Finding the biaxial strain in the (001) plane that gives W2Mo2Se5S3 (Pm) a chosen mean nearest-neighbour distance

For W2Mo2Se5S3 (Pm), a mean nearest-neighbour distance of 2.455 Å is targeted, with a tolerance of 0.002 Å. The biaxial strain in the (001) plane is varied, and each setting is calculated with GFN1-xTB in tblite. Only the settings -2.4, -1.2, 0, +1.2 and +2.4 % are accessible in the calculations.

At +1.2 %, the result is 2.476 Å.

The value obtained so far was too high. It is known that stretching a crystal usually moves its atoms apart. The next run therefore used 0 %, on the side this points to. It gave 2.468 Å.

Drawing a straight line through the last two points places the target near -1.9 %. At -2.4 %, the nearest setting, the result is 2.454 Å.

The target was 2.455 Å, and this result lies within the tolerance. The search therefore ends.